**The maximum zone-centre phonon frequency without LO shift of crystals that contain boron and the search for a target value**

This search looked for a crystal among 14 crystals that contain boron with a maximum zone-centre phonon frequency without LO shift of 761 cm⁻¹, within 20 cm⁻¹. The maximum zone-centre phonon frequency without LO shift was computed one candidate at a time, with PBE in CP2K.

The following table lists the candidates with their mean atomic mass, which did not need to be calculated.

```
candidate,structure,mean atomic mass (u)
B2PN,R3m,17
LaB6,Pm-3m,29
GaB2Sb2As,P3m1,68
AlB2Sb3,Imm2,69
AlBP2,P-4m2,25
InBN2,P-4m2,38
B3BiSbAs,P3m1,73
BN,zinc blende,12
RuB2,Pmmn,41
GePbB2O6,R-3,40
InBP2,R3m,47
Sc2InBN4,P3m1,34
NbB,Cmcm,52
BPO4,I-4,18
```

Among crystals that contain boron, a higher mean atomic mass had mostly come with a lower maximum zone-centre phonon frequency without LO shift in earlier results, so this trend was followed when picking candidates. The first calculation was for BPO4, and the result was 1072 cm⁻¹. To bring the value down, a candidate with a higher mean atomic mass was needed. The choice was RuB2, at 41 u, and its result was 817 cm⁻¹. A linear estimate based on the last two results gave a mean atomic mass of about 46 u. The closest remaining candidate, InBP2 at 47 u, gave 713 cm⁻¹. The search was stopped because no untried candidate had a mean atomic mass between 41 u and 47 u, which was the range where the results and the search rule placed the wanted crystal. The nearest value found was 713 cm⁻¹, for InBP2.